The question now is which of 10 crystals of three elements has a maximum zone-centre phonon frequency without LO shift of 683.49 cm⁻¹, to within 30.00 cm⁻¹. I calculate the maximum zone-centre phonon frequency without LO shift with PBEsol in the unnamed code, one candidate at a time.

I start from the mean nearest-neighbour distance of the candidates, which is known from earlier calculations:

```
candidate  structure  mean nearest-neighbour distance (Å)
ZrTiO4          Pmma                                1.979
RuSiGe        P4/nmm                                2.414
La5As4P         Immm                                3.030
Mg3Te2Se       I-4m2                                2.690
Si3CO8          P3m1                                1.500
Mn3AlIr4       Im-3m                                2.595
Cs2OsBr6       Fm-3m                                2.760
Nb2Al3Ni    P6_3/mmc                                2.550
Y3AlN4          R-3m                                2.320
Li4HN         I4_1/a                                1.926
```

I rely on a pattern seen earlier for crystals of three elements: those with a larger mean nearest-neighbour distance mostly show a lower maximum zone-centre phonon frequency without LO shift.

I start with Cs2OsBr6, whose maximum zone-centre phonon frequency without LO shift comes out at 217.90 cm⁻¹. That is too low, so I turn to a crystal with a smaller mean nearest-neighbour distance: Y3AlN4, at 2.320 Å. It gives 614.78 cm⁻¹. Since the value lies below the target, I choose a crystal with a smaller mean nearest-neighbour distance. This is ZrTiO4 (1.979 Å), which gives 669.03 cm⁻¹. That meets the target 683.49 cm⁻¹ within the tolerance, so the search ends with this crystal.